**Determination of the biaxial strain in the (0001) plane that gives SiGe5 (P3m1) the required density**

At which biaxial strain in the (0001) plane does SiGe5 (P3m1) attain a density of 4.958 g/cm³, within a tolerance of 0.020 g/cm³? Calculations with Tersoff in LAMMPS are used to answer this. Calculations are available only at the following settings: -2, -1, 0, +1 and +2 %.

An initial calculation at 0 % yields 4.886 g/cm³. At this stage the result is too low. It is known that stretching a crystal usually lowers its density. The search therefore moves to -2 %, where the calculated value is 5.043 g/cm³. A straight line through the last two runs reaches the target at about -0.9 %. The nearest available setting is -1 %, which gives 4.964 g/cm³. This value agrees with the target of 4.958 g/cm³ within the tolerance, so no further run is required.